Locating a desired Young's modulus among crystals that contain gallium

This section looks among 16 crystals that contain gallium for one whose Young's modulus lies within 0.80 GPa of 85.12 GPa. Each candidate was calculated in turn with GFN1-xTB in tblite.

The mean nearest-neighbour distance of each candidate is known from earlier calculations and is listed in the following table.

```
candidate      structure  mean nearest-neighbour distance (Å)
Al3Ga2BAs6          P31m                               2.2830
ScGa5N6               Cm                               1.9687
AlGa2As2P           Imm2                               2.4133
Al3Ga2As2P3           Cm                               2.4046
AlGa5As3P3            Pm                               2.4303
AlGa4As5             R3m                               2.4727
AlGa2As2P             Cm                               2.4086
AlGa4As5            Imm2                               2.4661
GaAl3As4            P3m1                               2.4256
AlGa3As2P2            Pm                               2.4176
Al2Ga3InAs4P2         Pm                               2.4262
Ga7SbAs5P            R3m                               2.4937
AlGa3In2As3P3         Cm                               2.4346
AlGa4As3P2         I-4m2                               2.4438
AlGa4As4P            R3m                               2.4556
GaInAs2             P3m1                               2.5160
```

For crystals that contain gallium, earlier results indicate that the Young's modulus is mostly lower where the mean nearest-neighbour distance is larger. I chose the candidates accordingly.

1. I began with GaInAs2, which gave 46.56 GPa.
2. With the result too low, a smaller mean nearest-neighbour distance was called for, and Al3Ga2BAs6 (2.2830 Å) came next, giving 90.00 GPa.
3. The value was too high. Al3Ga2As2P3 has a larger mean nearest-neighbour distance (2.4046 Å) and gave 89.36 GPa.
4. This is too high, so I turned to a crystal with a larger mean nearest-neighbour distance: AlGa4As3P2, whose mean nearest-neighbour distance is 2.4438 Å. It gave 84.57 GPa.

This crystal is the one that was sought, and the search ended after four runs.